## The biaxial strain in the (001) plane at which SiGe (Cm) reaches the wanted volume per atom

The aim was a volume per atom of 22.3 Å³ for SiGe (Cm), within 0.1 Å³, by adjusting the biaxial strain in the (001) plane. All runs were Tersoff calculations in LAMMPS 22 Jul 2025. I should mention that I'm limited to 0, +1.2, +2.4 and +3.6 %, and runs at any other setting aren't possible.

I started at +1.2 %, which gave 21.6 Å³. Because stretching a crystal usually gives it more volume, a value that is too low tells you which side of the range to search. I therefore went to +2.4 % and got 21.9 Å³. A linear estimate from the last two points puts the target at roughly +4.0 %, so the next run was at +3.6 %, the closest available setting, giving 22.3 Å³. That falls within the tolerance, so no further runs were needed.